**The thickness of a film with (110) faces at which TaC (rock salt) reaches a chosen surface energy**

The task was to determine the thickness of a film with (110) faces that brings the surface energy of TaC (rock salt) to 2.643 J/m² within 0.003 J/m². I used MACE-MPA-0 in MACE 0.3.16 for this. Please keep in mind that the runs are restricted to 4.8, 7.9, 11.1 and 14.3 Å.

I began at 4.8 Å, which gave 2.848 J/m². With the extreme setting of the first run giving too high a result, every remaining candidate lay on a single side of it. Of these, 11.1 Å was tried next, and the calculation returned 2.650 J/m². Since the last step helped but did not go far enough, I continued to 14.3 Å, which gave 2.643 J/m². With this result the target is met within the tolerance, after three runs.